## Crystals of two elements: search for a crystal with the required volume per atom

The objective was a volume per atom of 11.2 Å³, within 0.6 Å³, from one of 11 crystals of two elements. Candidates were calculated one after another in VASP 6.6.1 with vdW-DF2. The mean atomic mass of each candidate was already known and is listed below.

| candidate | structure | mean atomic mass (u) |
|---|---|---|
| BN | R3m | 12.4 |
| YSb | rock salt | 105.3 |
| ZnS | wurtzite | 48.7 |
| ScAl3 | Cu3Au type | 31.5 |
| NbRh | P4/mmm | 97.9 |
| ScS | rock salt | 38.5 |
| CaNi2 | cubic Laves | 52.5 |
| Li2Se | antifluorite | 31.0 |
| SnS2 | CdI2 type | 60.9 |
| TiC | WC type | 29.9 |
| HfS2 | CdI2 type | 80.9 |

Previous results for crystals of two elements had shown that a higher mean atomic mass was mostly accompanied by a larger volume per atom, and the next pick was based on this. A first calculation for SnS2 returned 25.6 Å³. The value was above the target. BN followed, with a lower mean atomic mass of 12.4 u, and yielded 9.4 Å³. With the result too low, the search moved to a higher mean atomic mass: TiC (29.9 u), which gave 11.4 Å³. The search ended with TiC, whose result of 11.4 Å³ met the target. It required three runs in all.